The search is for a crystal among 12 crystals of space group I-4 whose effective hole mass is 0.4 mₑ, within 0.1 mₑ. Candidates are calculated one at a time with PBE in VASP 6.6.1. Earlier calculations give the band gap of each candidate, as listed below.

```
candidate,band gap (eV)
LiZnAsO4,2.987
AsPS4,0.997
LuTaSi2O8,3.400
Si5PbN8,1.956
YTaSi2O8,3.362
ZnGa2Te4,1.012
NaAlSi2N4,3.006
ZnAl2Se4,2.141
LaTaSi2O8,3.076
Si9C,0.773
Hf5GeN8,1.782
ScTaSi2O8,3.499
```

Earlier results for crystals of space group I-4 show that those with a larger band gap mostly have a larger effective hole mass. This relation guides the choice among the candidates. For LuTaSi2O8, the first candidate, the calculated effective hole mass is 1.5 mₑ. The result is too high. The next candidate therefore has a smaller band gap: ZnAl2Se4, at 2.141 eV, which gives 0.4 mₑ. The value matches 0.4 mₑ within the tolerance, so this is the crystal sought.